Finding the right biaxial strain in the (001) plane for a chosen band gap in Zn2SeS (P-4m2)

The goal is a band gap of 1.453 eV for Zn2SeS (P-4m2), give or take 0.005 eV. The question is what biaxial strain in the (001) plane gets there. We use PBEsol calculations in VASP to find out. Runs were possible at a fixed set of settings only. These were -1, 0, +1 and +2 %.

A first calculation at 0 % gives 1.546 eV. That is too high. One run does not show which way to go, so we try +1 %. It gives 1.533 eV. Right direction, too small a step. At +2 %, further on, the result is 1.451 eV. This is close enough to the target of 1.453 eV. The search stops after three runs.

For reference, the table shows each run from the search above, in the order they were made.

```
strain (%)  band gap (eV)
0                   1.546
1                   1.533
2                   1.451
```